The biaxial strain in the (001) plane at which RbCdSb (P4/nmm) has a minimum optical phonon frequency of 43.02 cm⁻¹ (tolerance 0.70 cm⁻¹) is determined from a series of r2SCAN calculations with GPAW. Calculations are available only at -1.2, 0, +1.2 and +2.4 %.

Run 1: 0 %, result 35.10 cm⁻¹.

Below target, direction unknown. A second run at -1.2 % gives 28.85 cm⁻¹.

The straight line through the previous two results meets the target at roughly +1.5 %, so the next run is at +1.2 %, the closest setting available. It gives 40.17 cm⁻¹.

The last step went in the right direction but not far enough. The next run, at +2.4 %, gives 43.10 cm⁻¹.

The deviation from the target 43.02 cm⁻¹ is within the tolerance, so the search stops here.

All runs described above are listed below in the order in which they were carried out.

```
strain (%)  min. optical phonon at Γ (cm⁻¹)
0                                     35.10
-1.2                                  28.85
1.2                                   40.17
2.4                                   43.10
```